My goal was to find, among 12 crystals that contain potassium, one whose minimum direct gap comes to 0.63 eV within 0.10 eV. I ran TPSS calculations in VASP 6.6.1 for one candidate at a time.

From earlier calculations, the volume per atom of each candidate is already known:

| candidate | structure | volume per atom (Å³) |
|---|---|---|
| K2PtH6 | Fm-3m | 15.43 |
| K2PtI6 | Fm-3m | 41.36 |
| K2PtC2 | P-3m1 | 24.58 |
| K2PtCl6 | Fm-3m | 28.55 |
| KLaTi2O6 | Amm2 | 12.10 |
| KLaO2 | R-3m | 18.86 |
| Rb2KAlF6 | Fm-3m | 17.11 |
| KYS2 | R-3m | 26.16 |
| KNbO3 | P4mm | 13.44 |
| K2PtBr6 | Fm-3m | 33.25 |
| KBiS2 | R-3m | 27.73 |
| KYO2 | R-3m | 16.26 |

From what we already know about crystals that contain potassium, a smaller minimum direct gap usually comes with a larger volume per atom. That guided the next pick. For KNbO3, my first calculation, I got 2.29 eV. The result exceeded the target, and a candidate with a larger volume per atom was chosen, KLaO2 at 18.86 Å³. This gave 4.04 eV. The result for KLaO2 moved away from the target, against the rule of thumb, so the volume per atom clearly isn't all that counts. I carried on with the search. We need a lower value, so we choose K2PtBr6, with a larger volume per atom of 33.25 Å³. Its result is 1.39 eV. That was too high. I tried K2PtI6 next, with a volume per atom of 41.36 Å³, which is larger, and found 0.59 eV. So this one fits, and I did not need to look further.